The biaxial strain in the (100) plane at which AlGa3In2N6 (Cm) reaches a given mean nearest-neighbour distance

At which biaxial strain in the (100) plane does the mean nearest-neighbour distance of AlGa3In2N6 (Cm) reach 1.957 Å, within 0.001 Å? Calculations with PBEsol in VASP answer this. For this question the available settings are -1.5, -0.75, 0, +0.75 and +1.5 %, and the answer must be drawn from among them.

A first calculation at 0 % yields 1.950 Å.

The value so far is too low. Since stretching a crystal usually moves its atoms apart, the next setting lies on the side that corrects this, and it is +1.5 %. It gives 1.957 Å.

With this result inside the tolerance, the search is complete. It took two runs.